For GeSn (zinc blende) we ask which biaxial strain in the (110) plane gives a density of 5.34 g/cm³ within 0.01 g/cm³. The answer comes from a series of PET-OMat-S calculations carried out in UPET. The available settings are -1.5, -1, -0.5 and 0 %, and no others can be used for a run.

Our first calculation is at -1 %. It gives 5.37 g/cm³.

At this point the value is too high. Recall that stretching a crystal usually lowers its density. Following this, we move to -0.5 %, which gives 5.34 g/cm³. That is within the tolerance, and the search ends here.